This work finds, by LDA calculations with Quantum ESPRESSO, the share of F replaced by Cl for which the lattice parameter a of SrF2 (fluorite) equals 5.8255 Å to within 0.0800 Å. The accessible settings are limited to 0, 25, 50, 87.5 and 100 %.

The first run, at 25 %, gives 6.0518 Å. The value exceeds the target. Since a single run gives no direction, we try 87.5 % next, obtaining 6.6884 Å. Following a straight line through the latest pair of runs points to roughly 3 %. The calculation at 0 % returns 5.6634 Å. Between the adjacent settings 0 % and 25 %, the results enclose the target of 5.8255 Å. Neither lies within the tolerance, however. The best available setting is 0 %, giving 5.6634 Å. A linear estimate puts the target at roughly 10 %.

All runs described above are listed below in the order in which they were performed.

| share replaced (%) | a (Å) |
|---|---|
| 25 | 6.0518 |
| 87.5 | 6.6884 |
| 0 | 5.6634 |